### Matching a target electron affinity within films with (110) faces

We screened 13 films with (110) faces for an electron affinity of 2.645 eV, within 0.100 eV, by calculating one candidate at a time with PBE in GPAW.

Prior calculations supplied the band gap for the candidates, which is tabulated as follows.

| candidate | crystal structure | film | band gap (eV) |
|---|---|---|---|
| In2AsN(110) | – | 9 Å, N at the surface | 0.183 |
| LiMgAs(110) | half-Heusler | 8.8 Å | 1.476 |
| InAs(110) | zinc blende | 10.8 Å | 0.585 |
| CsKSnCl6(110) | F-43m | 11.1 Å | 2.675 |
| Mg5Zn2O7(110) | – | 10 Å, Zn at the surface | 1.150 |
| MgHf2IN3(110) | P4/mmm | 4.5 Å | 1.261 |
| KCl(110) | – | 8 Å, K at the surface | 4.131 |
| Li3PSe2S2(110) | Fmm2 | 5.8 Å | 2.268 |
| CsRbClF(110) | P4mm | 6.3 Å | 4.643 |
| GePb(110) | zinc blende | 4.5 Å | 0.326 |
| TlBi(110) | zinc blende | 5.0 Å | 0.408 |
| ZrSiO4(110) | I4_1/amd | 4.7 Å | 3.872 |
| Mg3ZnO4(110) | P4/mmm | 8.5 Å | 2.365 |

The selection relied on a trend observed earlier for films with (110) faces: where the band gap was larger, the electron affinity was mostly smaller.

For In2AsN(110), calculated first, the electron affinity came out as 4.661 eV.

The result exceeded the target, so a candidate with a larger band gap was calculated next. For CsKSnCl6(110), with 2.675 eV, the result was 4.566 eV.

As the result was too high, CsRbClF(110) followed, with a larger band gap of 4.643 eV. It gave 1.166 eV.

A linear estimate from the last two results indicated a band gap of about 3.787 eV. The nearest remaining candidate, ZrSiO4(110) (3.872 eV), yielded 3.889 eV.

A linear estimate based on the last two results gave a band gap of about 4.224 eV. The candidate KCl(110), with 4.131 eV, was closest and resulted in 1.396 eV.

The interval from 3.872 eV to 4.131 eV in band gap was indicated by the results and the search rule as the location of the wanted crystal. No untried candidate lay within it, so the search was closed. The closest computed value was that of ZrSiO4(110), 3.889 eV.